## Crystals of space group P4/n that contain antimony: selection of a candidate by formation energy

Among 10 crystals of space group P4/n that contain antimony, one with a formation energy within 0.03 eV/atom of -0.59 eV/atom is sought. Calculations are performed with PBE in VASP for a single candidate at a time.

The candidates and their volume per atom, as known from earlier calculations, are given in the table below.

| candidate | volume per atom (Å³) |
|---|---|
| Zr5CrSb9 | 23.8 |
| Ta5NiSb9 | 21.2 |
| Mn5NiSb5As4 | 18.0 |
| Zr5CoSb9 | 23.2 |
| Mn5CoSb9 | 20.7 |
| Sc5FeSb9 | 23.9 |
| V5Bi4Sb5 | 21.8 |
| Zr5MnSb9 | 23.7 |
| Tb5NiSb9 | 26.8 |
| Hf5CrSb9 | 23.5 |

For crystals of space group P4/n that contain antimony, earlier results indicate that the formation energy is mostly lower where the volume per atom is larger. This trend is used to choose the next candidate. For V5Bi4Sb5, the first candidate, the formation energy comes out as 0.15 eV/atom. As the result exceeds the target, the next candidate should have a larger volume per atom. Sc5FeSb9, at 23.9 Å³, is chosen and yields -0.49 eV/atom. The value is above the target. A larger volume per atom is therefore sought, and Tb5NiSb9 (26.8 Å³) is calculated next, giving -0.66 eV/atom. On the basis of the results so far and the rule that guided the search, the wanted crystal should have a volume per atom between 23.9 Å³ and 26.8 Å³. None of the remaining untried candidates lies in that range, so the search ends here without a match. The closest result was that of Tb5NiSb9, with -0.66 eV/atom.